Among 9 crystals that contain indium, a crystal with a Fermi velocity of 6.0 ×10⁵ m/s, to within 0.2 ×10⁵ m/s, was sought. Candidates were calculated one after another with revPBE, using FLEUR. Before these calculations, the structures were relaxed with PBE.

The mean atomic mass of each candidate was already known and is listed in the following table.

```
candidate  structure  mean atomic mass (u)
InCuO2          P4mm                 52.59
In3Sn           Cmmm                115.79
ScInAg2      Heusler                 93.88
In2Ag            R3m                112.50
InP        NiAs type                 72.90
In2Ag           R-3m                112.50
InP        rock salt                 72.90
InCo2Ni       I4/mmm                 72.84
InAu          P4/mmm                155.89
```

For crystals that contain indium, previous results indicated that the mean atomic mass and the Fermi velocity mostly rose together, those with a higher mean atomic mass having a higher Fermi velocity. This informed the selection.

For In2Ag (R-3m), the first candidate, the calculated Fermi velocity was 10.9 ×10⁵ m/s. As the value exceeded the target, the next candidate was InCuO2, whose mean atomic mass was lower at 52.59 u. The result was 4.9 ×10⁵ m/s. By a linear estimate from the two latest results, the target corresponds to a mean atomic mass of about 63.57 u. The closest remaining candidate, InCo2Ni at 72.84 u, yielded 2.2 ×10⁵ m/s. The result for InCo2Ni moved away from the target, contrary to the rule of thumb, which showed that the mean atomic mass was not the only factor. To raise the result, a candidate with a higher mean atomic mass was selected, namely ScInAg2 (93.88 u). It gave 6.1 ×10⁵ m/s. This result identified the crystal that had been sought, after four runs.